### Reaching a set band gap in Ba2ScTaO6 (Pmm2) by varying the strain along [100] under uniaxial stress

I looked for the strain along [100] under uniaxial stress at which the band gap of Ba2ScTaO6 (Pmm2) hits 1.59 eV (tolerance 0.02 eV), using rSCAN in GPAW. Geometries come from an earlier relaxation with r2SCAN. Runs are only available at -3, -1.5, 0, +1.5 and +3 %.

The first run, at 0 %, gives 1.74 eV.
Too high. With one point the direction is unclear, so a second run at +3 % gives 1.59 eV.
This is within the tolerance, and the search is done.